Searching crystals of three elements for a target effective electron mass

Using LDA in GPAW 26.7.0, we calculate the effective electron mass of 10 crystals of three elements one after another until one reaches 1.07 mₑ within 0.04 mₑ. For each candidate, the minimum direct gap is known from earlier calculations and appears in the table below.

<table>
<tr><th>candidate</th><th>structure</th><th>minimum direct gap (eV)</th></tr>
<tr><td>ZnGa2Te4</td><td>I-4</td><td>1.1</td></tr>
<tr><td>HfSnO3</td><td>R-3</td><td>3.0</td></tr>
<tr><td>KSnP</td><td>P6_3mc</td><td>0.9</td></tr>
<tr><td>ZnCdTe2</td><td>P3m1</td><td>0.8</td></tr>
<tr><td>ScInN2</td><td>Pmmn</td><td>2.0</td></tr>
<tr><td>ScAlO3</td><td>R32</td><td>4.5</td></tr>
<tr><td>Li2NiH4</td><td>I4/mmm</td><td>0.8</td></tr>
<tr><td>ZnHgF4</td><td>Cmmm</td><td>1.2</td></tr>
<tr><td>BPSe4</td><td>I-4</td><td>1.4</td></tr>
<tr><td>Ga2AsP</td><td>P-4m2</td><td>1.1</td></tr>
</table>

We rely on earlier results for crystals of three elements, in which a larger minimum direct gap mostly accompanies a larger effective electron mass, to select among the candidates.

1. We start with Li2NiH4, whose effective electron mass comes out at 0.40 mₑ.
2. Being below the target, this points to a crystal with a larger minimum direct gap, and ScInN2, at 2.0 eV, yields 0.67 mₑ.
3. Since the result is too low, the next candidate has a larger minimum direct gap. For HfSnO3 (3.0 eV), we obtain 1.09 mₑ.

With this result, the search finds the crystal that matches the target of 1.07 mₑ.